We search among 13 crystals of space group Pmm2 that contain phosphorus for one with a formation energy of -0.167 eV/atom. A difference of 0.030 eV/atom is allowed. Each candidate is calculated in turn with SevenNet-0 in SevenNet 0.13.0.

Earlier calculations give the volume per atom of each candidate. The table below lists them.

| candidate | volume per atom (Å³) |
|---|---|
| GaInSbP | 28.0 |
| Ga2SbP | 24.8 |
| TaNbAsP | 17.0 |
| ScAlAsP | 24.7 |
| Al3BAs2P2 | 19.4 |
| AlInAsP | 24.8 |
| AlBiAsP | 27.4 |
| TaNbP2 | 16.1 |
| Ta3Nb3As2P4 | 16.7 |
| AlGaSbP | 24.9 |
| AlGaPN | 15.7 |
| Lu2Ga2SbAsP2 | 27.8 |
| Ga2In2SbAsP2 | 26.4 |

Earlier results for crystals of space group Pmm2 that contain phosphorus show a pattern. Those with a larger volume per atom mostly have a higher formation energy. We use this to choose the next candidate.

We start with Ta3Nb3As2P4. The result is -0.794 eV/atom. This lies below the target. So we move to a larger volume per atom. GaInSbP has 28.0 Å³ and gives -0.165 eV/atom. This is the crystal we want. It took two runs to find it.